Which of 14 crystals that contain nickel has a density of 4.54 g/cm³, within 0.30 g/cm³? We calculate the density with PBE in VASP, one candidate at a time. The following table gives the known mean atomic mass for each candidate.

| candidate | mean atomic mass (u) |
|---|---|
| MnCoNiS4 (Imma) | 43 |
| MnFe4CoNi2 (P4/mmm) | 57 |
| NiIr (P4/mmm) | 125 |
| Co2NiIrAs2 (P-62m) | 86 |
| TaNbNi6 (P4/mmm) | 78 |
| CdNi2Pb (P-6m2) | 109 |
| NiCu5 (R-3m) | 63 |
| Ni3PtPb4 (R3m) | 150 |
| NiPtGe2 (Pmn2_1) | 100 |
| NiCuSi4 (R-3m) | 39 |
| FeNi7 (Fm-3m) | 58 |
| Ni3Cu3Si2 (R-3m) | 53 |
| Co2Ni2AsP3 (Pmm2) | 50 |
| AlNiCuIr (R3m) | 85 |

Earlier results tell us something useful here: among crystals that contain nickel, the density is mostly higher when the mean atomic mass is higher. The choice of candidates follows this trend.

First we calculate FeNi7 and obtain 8.81 g/cm³.

The value is too high, so we choose NiCuSi4, which has a lower mean atomic mass of 39 u. The calculation gives 4.54 g/cm³.

That is close enough: NiCuSi4 gives 4.54 g/cm³. The search is finished after two runs.